**Finding the biaxial strain in the (001) plane that gives In2O3 (Ia-3) a chosen volume per atom**

For In2O3 (Ia-3), the question is which biaxial strain in the (001) plane brings the volume per atom to 12.753 Å³ within 0.020 Å³. Calculations with PET-OMAD-S in UPET were used to find out. Because the available runs cover just -3, -2, -1 and 0 %, the question can only be answered to the resolution of these settings.

Starting at 0 % gives a value of 13.153 Å³. It is known that stretching a crystal usually gives it more volume. As the result up to this point was too high, this pointed towards -2 %, which gave 12.883 Å³. A straight line through the last two runs reaches the target at about -3.0 %. The nearest available setting is -3 %, which gives 12.744 Å³. With 12.744 Å³ at -3 %, the target is met, and three runs were needed altogether.